We searched for the biaxial strain in the (0001) plane that brings the volume per atom of Zr4Al2CN (P-3m1) to 17.05 Å³ within 0.04 Å³, using PBEsol in VASP. The possible settings are -1.2, 0, +1.2 and +2.4 %, and no others.

Starting at 0 %, we obtain 16.55 Å³.

With the value too low and given that stretching a crystal usually gives it more volume, the search continues at +1.2 %: 16.81 Å³.

A linear estimate from the last two runs puts the target at about +2.3 %, so we run the closest setting, +2.4 %, and get 17.07 Å³.

This lies close enough to the target of 17.05 Å³, and the search is complete after three runs.